At which biaxial strain in the (001) plane does the volume per atom of Cu3AsS4 (Pmn2_1) come to 18.191 Å³, within 0.040 Å³? Calculations with r2SCAN in VASP 6.6.1 are used to answer this. The available settings were limited to -1.6, -0.8, 0, +0.8 and +1.6 %.

At 0 %, the first run yields 18.071 Å³. The value so far is too low. Since stretching a crystal usually gives it more volume, the next setting is +1.6 %, which gives 18.498 Å³.

A straight line through the last two runs reaches the target at about +0.45 %. The nearest available setting is +0.8 %, which gives 18.282 Å³. The search ends without a match. Settings 0 % and +0.8 % are neighbours and their results bracket 18.191 Å³, yet both fall outside the tolerance. Of the two, +0.8 % comes closest at 18.282 Å³. Linear interpolation puts the target at about +0.45 %.